### A wanted formation energy among crystals that contain tantalum

The search is among 9 crystals that contain tantalum. The target is a formation energy of -1.182 eV/atom, within 0.030 eV/atom. Calculations are made singly, with rVV10 in the unnamed plane-wave code. Known values of mean atomic mass are given for all candidates in the following table.

```
candidate            mean atomic mass (u)
Ta2W2Te5S3 (P3m1)                     122
Zr2TaS6 (C2/m)                         62
TaNbTeSe3 (P3m1)                      106
Ta2W2Te4SeS3 (P3m1)                   118
TaNbS4 (P-3m1)                         67
TaSnTeSe3 (P3m1)                      111
TaSiSnC (P3m1)                         85
TaReTeSe3 (P3m1)                      122
Ta2WTe2Se2S2 (P3m1)                   114
```

For crystals that contain tantalum, earlier results indicate that mean atomic mass and formation energy mostly rise together. The candidates are chosen with this in mind. First, TaNbTeSe3 is calculated. The result is -0.644 eV/atom. The value is too high. The next candidate, TaSiSnC, has a lower mean atomic mass (85 u). For it, 0.581 eV/atom is obtained. Against the rule of thumb, TaSiSnC led away from the target. Clearly, the mean atomic mass does not decide everything. Further candidates are tried. Since the value is too high, the search moves to a lower mean atomic mass and takes Zr2TaS6 (62 u), which yields -1.492 eV/atom. The last two results are joined by a straight line. It meets the target near a mean atomic mass of 65 u. So TaNbS4 is taken, at 67 u, and gives -1.163 eV/atom. This crystal meets the requirement. The search is finished after four runs.